To find out at which pressure the volume per atom of Sr3SbN (Pm-3m) equals 27.4 Å³ within 0.2 Å³, a series of r2SCAN runs was made in the unnamed code. Keep in mind that results exist only at -2, -1, 0, 0.9, 9, 15 and 22.5 GPa.

The first run, at -1 GPa, gives 28.5 Å³.

The value so far is too high. Since pressure lowers the volume per atom, the next setting to try is 9 GPa, which gives 24.4 Å³.

A linear estimate from the last two runs points to about 1.68 GPa. We use 0.9 GPa, the closest setting available, and get 27.4 Å³.

That counts as a match for the target, and the search ends here after three runs.